This section determines which biaxial strain in the (100) plane brings the maximum zone-centre phonon frequency without LO shift of Si3Ge (P-4m2) to 441 cm⁻¹ within 3 cm⁻¹, using MACE-MPA-0 in MACE 0.3.16. Calculations are available only at -3, -1.5, 0, +1.5 and +3 %.

The initial run is made at 0 % and gives 397 cm⁻¹. The result lies below the target. To find out which way to move, a second run is made at +1.5 %, giving 387 cm⁻¹. Reversing the direction of the last step, the next run at -1.5 % gives 419 cm⁻¹. From a linear estimate through the last two points, the target lies at about -3.6 %. The next run therefore uses -3 % and gives 441 cm⁻¹. With this result inside the tolerance, the search is complete.

For reference, the runs described above are listed below in the sequence in which they were made.

```
strain (%)  max. phonon at Γ, no LO shift (cm⁻¹)
0                                            397
1.5                                          387
-1.5                                         419
-3                                           441
```